**Picking a crystal from the crystals that contain titanium by its elastic constant C44**

Using PET-MAD-S 1.6 in UPET 0.3.1, I compute the elastic constant C44 of one candidate after another among 9 crystals that contain titanium until one is at 159.6 GPa to within 5.0 GPa. I collected the volume per atom of the candidates from earlier calculations:

| candidate | structure | volume per atom (Å³) |
|---|---|---|
| Zr2TiIn | P4/mmm | 21.359 |
| TiNb4C2N3 | R-3m | 10.832 |
| Ti2TaW | Heusler | 16.679 |
| Ti4Al5Ag | P4/mmm | 16.110 |
| Sc3TiN4 | Pm-3m | 10.791 |
| TiTlCuN2 | P-4m2 | 16.451 |
| TiAlCuW | F-43m | 14.657 |
| Ti2AlPt | P3m1 | 16.031 |
| Na2TiWO6 | P4/mmm | 11.509 |

I go by a trend among crystals that contain titanium: a larger volume per atom usually comes with a lower elastic constant C44.

Candidate 1 is Ti2TaW. Result: 25.3 GPa. That is too low, so next is a crystal with a smaller volume per atom: Sc3TiN4, at 10.791 Å³. It gives 176.1 GPa. A straight line through the last two results puts the target at a volume per atom of about 11.435 Å³. Among those left, Na2TiWO6 comes nearest (11.509 Å³), and it gives 70.6 GPa. Linear estimate: volume per atom about 10.903 Å³. Nearest remaining: TiNb4C2N3, 10.832 Å³. Result: 157.9 GPa. This is within tolerance, so the search ends here after four runs.